### Longitudinal speed of sound across crystals that contain tellurium: a screening study

Among 13 crystals that contain tellurium, the search is for one with a longitudinal speed of sound of 3.287 km/s within 0.050 km/s, using PET-OMat-S calculations in UPET, one candidate at a time. Each candidate's mean nearest-neighbour distance, known from earlier calculations, appears in the following table.

| candidate | mean nearest-neighbour distance (Å) |
|---|---|
| Tl2GeTe (I-42d) | 2.8121 |
| MgTe (wurtzite) | 2.8186 |
| Zn2CdHgTe4 (I-4) | 2.7308 |
| CrAgTe2 (P-3m1) | 2.8422 |
| NiCuTeSe (R3m) | 2.5467 |
| NbVTe5 (Amm2) | 2.6832 |
| Pb4TeSe2S (Pmmm) | 3.0748 |
| Hg4Te3Se (P-43m) | 2.8009 |
| GeSnTeSe (R3m) | 2.8617 |
| NaAl2AgTe4 (I-4) | 2.7237 |
| Fe4Te7S (R3) | 2.5190 |
| MgZnCd2Te2S2 (P1) | 2.5249 |
| Hg7Te5Se2 (R3m) | 2.8093 |

Earlier results for crystals that contain tellurium show that those with a larger mean nearest-neighbour distance mostly have a lower longitudinal speed of sound, and this guides the choice.

First in line is Fe4Te7S, whose longitudinal speed of sound is 4.923 km/s. Since the result is above the target, the next candidate has a larger mean nearest-neighbour distance. The choice is GeSnTeSe (2.8617 Å), which gives 2.986 km/s. From a linear estimate through the last two results, the target lies near a mean nearest-neighbour distance of 2.8084 Å. The closest remaining candidate is Hg7Te5Se2, at 2.8093 Å, which gives 2.671 km/s. This does not follow the rule of thumb: Hg7Te5Se2 lies further from the target than before, so more than the mean nearest-neighbour distance is involved. The search continues. With the result too low, NbVTe5 is chosen for its smaller mean nearest-neighbour distance of 2.6832 Å. It yields 3.261 km/s. Its value matches the target of 3.287 km/s within the tolerance, so the search ends here.